The biaxial strain in the (001) plane that brings the mean nearest-neighbour distance of La2YAl3O9 (P4/mmm) to 2.015 Å ± 0.001 Å is sought, using r2SCAN in the unnamed plane-wave code. Permitted settings for the runs are -0.75, 0, +0.75 and +1.5 %. Intermediate values are not available.

At 0 %, the result is 2.021 Å.

The value is too high. Since stretching a crystal usually moves its atoms apart, the next run uses -0.75 %, which gives 2.015 Å.

This is close enough to 2.015 Å. The search is complete.